We seek, among 9 films with (010) faces that contain phosphorus, a crystal whose electron affinity equals 3.44 eV to within 0.02 eV. Each candidate is computed in turn with HSE06@PBE in GPAW 26.7.0. All structures had previously been relaxed at the PBEsol level.

The table below lists the band gap of each candidate, known from earlier calculations.

```
candidate        crystal structure    film  band gap (eV)
AlGaIn2P4(010)                  Cm   6.0 Å          1.782
AlIn4As2P3(010)                 Cm   4.2 Å          2.351
Ga2AsP(010)                     Cm  17.6 Å          1.813
AlGa3As2P2(010)                 Cm   3.9 Å          2.465
GaInAsP(010)                    Pm  14.2 Å          1.601
AlGaPN(010)                     Cm   7.0 Å          1.809
Al5As4P(010)                    Cm   8.0 Å          1.845
AlGaAsP(010)                Pmc2_1  13.6 Å          1.698
Al2GaAsP2(010)                Imm2  11.7 Å          1.693
```

Among films with (010) faces that contain phosphorus, a larger band gap has mostly gone with a smaller electron affinity in earlier results. The choice of candidates follows this trend.

1. The calculation for Al2GaAsP2(010) comes first and returns 4.04 eV.
2. A larger band gap is needed, and AlIn4As2P3(010) (2.351 eV) is calculated next, returning 3.43 eV.

The result matches the target of 3.44 eV, so this crystal is the one sought.